The strain along [1-100] under uniaxial stress is sought at which Pd2Si (P-62m) has a transverse strain of 0.60 %, with a tolerance of 0.10 %. Calculations with PBEsol in VASP decide the question. Only the settings -2.4, -1.2, +1.2 and +2.4 % can be computed.

Starting at +2.4 %, the result is -1.05 %. The setting +1.2 % is chosen next, since the value so far is too low and a crystal that is stretched in one direction usually shrinks across it. The calculation at +1.2 % gives -0.53 %. Assuming a straight line through the last two results, the target lies near -1.4 %. The run is made at the closest available setting, -1.2 %, and gives 0.56 %. With this result the target of 0.60 % is reached within the tolerance, and the search stops.